Finding the biaxial strain in the (100) plane that gives MnFeGe4 (I422) the wanted mean nearest-neighbour distance

Which biaxial strain in the (100) plane gives MnFeGe4 (I422) a mean nearest-neighbour distance of 2.513 Å, within 0.003 Å? Calculations with PBEsol in GPAW 26.7.0 settle this. Only -2, -1, 0, +1 and +2 % are available as settings for the runs.

We start at 0 % and get 2.500 Å. The current value is too low. Physics tells us that stretching a crystal usually moves its atoms apart. On that basis we pick +2 % next and get 2.522 Å.

The linear estimate from the last two runs points to about +1.2 %, so we run the nearest setting, +1 %, and get 2.511 Å. This meets the target of 2.513 Å within the tolerance, which ends the search after three runs.